Searching among sheets that contain antimony for a chosen band gap

Which of 11 sheets that contain antimony has a band gap of 0.53 eV, within 0.05 eV? To answer this, the band gap of one candidate after another is calculated with r2SCAN+D3(BJ)-ATM in the unnamed plane-wave code. Previous calculations supply the mean nearest-neighbour distance of all candidates, as shown in the table below.

| candidate | form | mean nearest-neighbour distance (Å) |
|---|---|---|
| GeSbTe3 | 2 layers | 2.6546 |
| ScSbTe3 | 3 layers | 2.9198 |
| BiSbTe2Se | single layer | 2.9741 |
| Bi2Sb2Te3Se3 | single layer | 2.9033 |
| GaSbTe2Se | single layer | 2.8087 |
| BiSbS3 | single layer | 2.6056 |
| InSbTe2Se | single layer | 2.8921 |
| YSbTe2Se | single layer | 2.9310 |
| ScSbTe2Se | single layer | 2.8476 |
| NbSbS4 | single layer | 2.4945 |
| TaNbSb2S8 | single layer | 2.4868 |

Among sheets that contain antimony, a larger mean nearest-neighbour distance has mostly gone together with a larger band gap in earlier results, and the search uses this as a guide. The first candidate is InSbTe2Se, and its band gap comes out as 0.45 eV. To raise the value toward the target, we move to a larger mean nearest-neighbour distance with ScSbTe3, whose mean nearest-neighbour distance is 2.9198 Å. Its result is 0.52 eV. Its result matches the target of 0.53 eV within the tolerance, so the search stops after two runs with this crystal.